## Search among crystals that contain aluminium for a target minimum direct gap

Using MS1 in VASP, we calculate the minimum direct gap of 10 crystals that contain aluminium one by one until one reaches 4.681 eV within 0.200 eV.

Earlier calculations give the following mean nearest-neighbour distance for the candidates:

```
candidate          mean nearest-neighbour distance (Å)
LaAlSe3 (R-3c)                                    2.63
Sc3AlInN5 (R3m)                                   2.22
Al2GeSe (I-42d)                                   2.47
Al6SbAs3P2 (P3m1)                                 2.45
AlGa2Ag3O6 (C2/m)                                 1.98
LaAlO3 (R-3c)                                     2.02
Sc3AlN4 (Cmmm)                                    2.19
AlN (wurtzite)                                    1.89
Al2Ru (Fddd)                                      2.57
AlAuTe2 (I-42d)                                   2.67
```

In earlier results for crystals that contain aluminium, the minimum direct gap is mostly smaller where the mean nearest-neighbour distance is larger. This is used to pick candidates.

The first candidate is Al2GeSe, with a minimum direct gap of 1.824 eV. Since the value is too low, we pick AlGa2Ag3O6, whose mean nearest-neighbour distance is smaller at 1.98 Å. The result is 1.200 eV. The result for AlGa2Ag3O6 moved away from the target, against the rule of thumb, so mean nearest-neighbour distance is not all that counts. The search continues. Since the value is too low, we pick AlN, whose mean nearest-neighbour distance is smaller at 1.89 Å. The result is 4.814 eV. With the target, 4.681 eV, met, this is the crystal sought. The search ends after three runs.